### Search over share of O replaced by N for a chosen lattice parameter a of WMoO6 (P4mm)

This search determined the share of O replaced by N at which the lattice parameter a of WMoO6 (P4mm) equalled 5.358 Å within 0.002 Å, using PBE in Quantum ESPRESSO. The available settings were limited to 0, 4.17, 8.33 and 16.67 %, and no runs were made at other values.

Starting at 4.17 %, the calculation returned 5.338 Å. The value lay below the target. Since a single run gave no direction, a second was made at 8.33 %, giving 5.350 Å. The direction was right but the step too short, and a run further on, at 16.67 %, followed, giving 5.359 Å. This was within the tolerance, and the search ended.